Among 14 potassium vacancies, we looked for a crystal with a defect formation energy of 1.36 eV, within 0.20 eV. Each candidate was calculated separately with r2SCAN in VASP 6.6.1.

The outward shift of the neighbours of each candidate was already known from earlier calculations and is listed below.

| candidate | crystal structure | defect | mean outward shift of neighbours (Å) |
|---|---|---|---|
| KCu4Se3 | P4/mmm | K vacancy, cell of 31 atoms | 0.01 |
| KHg2 | Imma | K vacancy, cell of 23 atoms | -0.04 |
| KNbO3 | Amm2 | K vacancy, cell of 29 atoms | 0.03 |
| K3TaO8 | I-42m | K vacancy (4-fold site), cell of 23 atoms | 0.01 |
| KH | rock salt | K vacancy, cell of 31 atoms | 0.19 |
| K2PO3F | Pnma | K vacancy (7-fold site), cell of 27 atoms | 0.09 |
| K4Br2O | I4/mmm | K vacancy (14-fold site), cell of 34 atoms | 0.14 |
| K6Si2O7 | P2_1/c | K vacancy (site 2 of 3), cell of 29 atoms | 0.16 |
| K2TaNbO6 | Fm-3m | K vacancy, cell of 39 atoms | 0.02 |
| KTaO3 | cubic perovskite | K vacancy, cell of 34 atoms | 0.03 |
| KCdSb | P4/nmm | K vacancy, cell of 23 atoms | -0.03 |
| KSnAs | P6_3mc | K vacancy, cell of 23 atoms | 0.00 |
| KSnP | P6_3mc | K vacancy, cell of 23 atoms | 0.03 |
| K2GeF6 | P-3m1 | K vacancy, cell of 26 atoms | 0.04 |

The choice of the next candidate followed earlier results for potassium vacancies, in which a larger outward shift of the neighbours was mostly accompanied by a higher defect formation energy.

1. The search began with the K vacancy in KCdSb. Its defect formation energy was calculated as 1.78 eV.
2. Since the value was too high, the next candidate had a smaller outward shift of the neighbours. This was the K vacancy in KHg2, with an outward shift of the neighbours of -0.04 Å, and it gave 1.29 eV.

That result matched 1.36 eV within the tolerance, so the search stopped after two runs.